Screening crystals of three elements by transverse speed of sound

Target: a transverse speed of sound of 3.732 km/s, within 0.100 km/s. The candidates are 12 crystals of three elements. Their transverse speed of sound is calculated one by one with PBE in VASP. Each candidate already has a calculated mean nearest-neighbour distance. The values are as follows.

```
candidate         structure  mean nearest-neighbour distance (Å)
Y2MgS4                P-6m2                               2.5255
Zn3CdO4                Amm2                               2.0128
ZrAlC2               P4/mmm                               2.2340
HfSO                  P2_13                               2.2437
MgZn3Se4              Pm-3m                               2.7037
ScAl5N6                P31m                               1.9135
ZrVC2                P4/mmm                               2.2095
Sc3GaN4               P-43m                               2.0557
CaCdF4                 Pmmn                               2.3810
Ge4Te3S               Pm-3m                               2.9483
RbCdF3     cubic perovskite                               2.4379
TiAlCu2              P4/mmm                               2.6627
```

The candidates are crystals of three elements. For such crystals of three elements, earlier results link a larger mean nearest-neighbour distance with a lower transverse speed of sound in most cases. The choice relies on this link.

The opening candidate is ScAl5N6, with a result of 5.488 km/s. The result is above the target. So a crystal with a larger mean nearest-neighbour distance comes next: RbCdF3, at 2.4379 Å. It yields 2.216 km/s. The last two results define a straight line. It reaches the target at a mean nearest-neighbour distance of roughly 2.1949 Å. ZrVC2, at 2.2095 Å, is the nearest remaining crystal. It yields 5.250 km/s. Drawn straight through the last two results, the line meets the target near 2.3238 Å in mean nearest-neighbour distance. CaCdF4 comes nearest of the rest, at 2.3810 Å. The value is 2.674 km/s. A straight line through the last two results puts the target at a mean nearest-neighbour distance of about 2.3106 Å. Of the remaining candidates, HfSO comes nearest, at 2.2437 Å. It gives 2.692 km/s. The result is below the target. So a crystal with a smaller mean nearest-neighbour distance comes next: ZrAlC2, at 2.2340 Å. It yields 4.475 km/s. In total, six runs were made. None produced the wanted crystal. Judging by the results and the guiding rule, the mean nearest-neighbour distance sought lies between 2.2340 Å and 2.2437 Å. No remaining candidate has a mean nearest-neighbour distance in that span. The closest value, 4.475 km/s, belongs to ZrAlC2.